Finding the biaxial strain in the (001) plane that gives Al3Ga3SbAs5 (Cm) the wanted minimum direct gap

We want the biaxial strain in the (001) plane at which Al3Ga3SbAs5 (Cm) has a minimum direct gap of 1.341 eV, within 0.008 eV. The calculations for this are done with mBJ in VASP. Keep in mind that the structures were first relaxed with r2SCAN, and only then were the values calculated with another method. We can only run the calculations at the following settings: -1, 0, +1 and +2 %. Values in between are not available.

The first run, at +1 %, gives 1.257 eV.

Since the value is too low and we do not yet know which way to go, we add a run at +2 %, which gives 1.187 eV.

A linear estimate based on the last two runs points to about −0.2 %. At 0 %, the nearest available setting, the result is 1.310 eV.

That was the right direction, but we are still short of the target. Going on to −1 % gives 1.342 eV.

We have hit the target of 1.341 eV closely enough, so no more runs are needed. In total the search took four runs.